Using PBE in GPAW, we calculate the ionisation energy of one candidate after another from 10 films that contain oxygen until one comes within 0.10 eV of 6.83 eV.

The following table shows the band gap of the candidates, as found in earlier calculations.

| candidate | crystal structure | film | band gap (eV) |
|---|---|---|---|
| GeO2(001) | C2/m | 12.8 Å | 1.503 |
| MgO(110) | rock salt | 10.5 Å | 1.996 |
| ZrTiO4(100) | I-4m2 | 3.9 Å | 3.570 |
| HfTiO4(100) | Pmma | 7.8 Å | 2.400 |
| ZrHfO4(010) | Pc | 5.3 Å | 3.908 |
| MnZnSO(11-20) | P3m1 | 7.3 Å | 0.741 |
| Hf3W2O10(001) | – | 8 Å, W at the surface | 0.348 |
| Rh2O3(0001) | R-3c | 7.0 Å | 0.305 |
| In2O3(010) | Pbcn | 11.2 Å | 0.207 |
| InCuO2(11-20) | R-3m | 8.4 Å | 0.217 |

For films that contain oxygen, previous results indicate that the ionisation energy is mostly higher where the band gap is larger. The search makes use of this when choosing the next crystal.

1. Starting with In2O3(010), we obtain an ionisation energy of 6.36 eV.
2. The result is below the target. We therefore move to a larger band gap and take MnZnSO(11-20) (0.741 eV), which gives 4.53 eV.
3. The result for MnZnSO(11-20) moved away from the target, against the rule of thumb, so band gap is not all that counts. The search goes on. Since the value falls short of the target, the next candidate should have a larger band gap. This is ZrTiO4(100), at 3.570 eV, which yields 7.18 eV.
4. The result is above the target. We therefore move to a smaller band gap and take HfTiO4(100) (2.400 eV), which gives 6.77 eV.

This is the crystal that was sought, so the search stops after four runs.